Finding the strain along [110] under uniaxial stress at which Al2Ga4Sb3P3 (P-4m2) reaches a given volume per atom

I looked for the strain along [110] under uniaxial stress at which the volume per atom of Al2Ga4Sb3P3 (P-4m2) comes to 24.884 Å³, within 0.020 Å³, using SevenNet-0 in SevenNet. We can only run the calculations at -2.4, -1.2, 0, +1.2 and +2.4 %.

The first setting is 0 %. The result is 24.808 Å³. The value so far is too low. Since stretching a crystal usually gives it more volume, the next run was +1.2 %, which gave 24.889 Å³.

That is close enough to 24.884 Å³, so no further runs are needed. By interpolation, the exact target of 24.884 Å³ lies at about +1.13 %.